Al2Cu (I4/mcm), volume per atom. Want 14.50 Å³, within 0.04 Å³. Will scan pressure. PBEsol calculations in VASP. The available settings are 0, 1.5, 3 and 6 GPa. Nothing in between can be run.

Run 1, at 6 GPa, gives 13.78 Å³. So far the value is too low. We know that pressure lowers the volume per atom. That points to 3 GPa, which gives 14.11 Å³.

From a straight line through the last two results: about -0.5 GPa. Nearest setting, 0 GPa, gives 14.48 Å³. This is within the tolerance of the target. The search ends.